In this exercise, the formation energy of 13 crystals of space group P2_1/c is calculated one candidate at a time, using PBE in VASP, until one comes within 0.10 eV/atom of −0.47 eV/atom. The following table gives the volume per atom for each candidate, as found in earlier calculations.

| candidate | volume per atom (Å³) |
|---|---|
| LaTaO4 | 14.0 |
| La2Ni3Si2 | 18.6 |
| Na2ZnTe2 | 30.5 |
| CrAs2P2 | 17.6 |
| GeSnN2 | 17.1 |
| HfGeO4 | 11.2 |
| CrPbP | 20.5 |
| Er2Mn3As4 | 17.9 |
| Nd2Ni3Si2 | 18.0 |
| CdCoSb4 | 24.4 |
| RuP4 | 15.6 |
| CaCdC2O6 | 12.7 |
| SiS2O6 | 12.7 |

Previous work on crystals of space group P2_1/c shows that a larger volume per atom mostly comes with a higher formation energy, which gives us a sensible order in which to try the candidates. We start with CrAs2P2. Its formation energy is calculated to be −0.09 eV/atom. Since the value is too high, we try GeSnN2, whose volume per atom is smaller at 17.1 Å³. The result is 0.10 eV/atom. The result for GeSnN2 moved away from the target, against the rule of thumb, so the volume per atom is not all that matters. The search continues. To bring the value down, we pick a crystal with a smaller volume per atom: RuP4, at 15.6 Å³. This gives −0.45 eV/atom. The target of −0.47 eV/atom is met within the tolerance, so this is the crystal we wanted.